Among 11 crystals of four elements, we searched for one with a minimum direct gap of 3.7 eV, within 0.1 eV, calculating the minimum direct gap with G0W0@PBE in VASP for one candidate at a time. The geometries were taken from an earlier relaxation with LDA.

The following table contains the mean atomic mass of all candidates, which was known in advance.

\begin{tabular}{lr}
\hline
candidate & mean atomic mass (u) \\
\hline
Mg2SiSnN4 (I-4) & 31 \\
BaCdSbF (P4/nmm) & 98 \\
HfTiPb2O6 (P4/m) & 74 \\
NaTaSO2 (P4/mmm) & 54 \\
ScTaPb2O6 (P4/mmm) & 74 \\
NaTi2BiO6 (P4mm) & 42 \\
KLaTi2O6 (P4/mmm) & 37 \\
ScAlGa2S6 (R3) & 40 \\
BaSrZr2O6 (P4/mmm) & 50 \\
BaCaTi2O6 (P4/mmm) & 37 \\
LaYAl2O6 (R32) & 38 \\
\hline
\end{tabular}

Among crystals of four elements, a higher mean atomic mass had mostly gone with a smaller minimum direct gap in earlier results, and this was used to select the next candidate.

The calculation for ScTaPb2O6, the first candidate, yielded 2.9 eV.

The result fell short of the target, so a candidate with a lower mean atomic mass was calculated next. For NaTaSO2, with 54 u, the result was 2.3 eV.

Against the expected tendency, NaTaSO2 gave a value further from the target. The mean atomic mass was therefore not the only factor, and the search went on. As the result was too low, KLaTi2O6 followed, with a lower mean atomic mass of 37 u. It gave 3.6 eV.

This value fell within the tolerance, so the crystal was accepted and the search was concluded.